The aim of this experiment is to find the strain along [100] under uniaxial stress at which SiGe3 (C2/m) has a volume per atom of 22.149 Å³, with a tolerance of 0.010 Å³. The runs use Tersoff in LAMMPS 22 Jul 2025. The possible settings for a run are limited to 0, +0.5, +1 and +1.5 %, so the answer has to be found among these values.

Starting at 0 %, the result is 21.938 Å³. The value so far is too low. Since stretching a crystal usually gives it more volume, the next run moves to +0.5 %, which gives 22.010 Å³. Assuming a straight-line dependence through the last two runs, the target would be met at about +1.47 %. At +1.5 %, the nearest available setting, the result is 22.154 Å³. That is within the tolerance, and no further run is needed.